You want to know what strain along [100] under uniaxial stress brings the volume per atom of GaIn3AsN3 (Pm) to 16.84 Å³, give or take 0.01 Å³. I find out with PBEsol in VASP. I can run the calculations at -3.6, -2.4, -1.2 and 0 % and at no other settings.

My first run is at -3.6 %. It gives 16.77 Å³. The value so far is too low. Since stretching a crystal usually gives it more volume, I move to -1.2 %, which gives 16.91 Å³. The linear estimate from the last two runs puts the target at about -2.4 %. At -2.4 %, the closest setting I can use, the value is 16.84 Å³. This meets the target 16.84 Å³ within the tolerance, so no further runs are needed.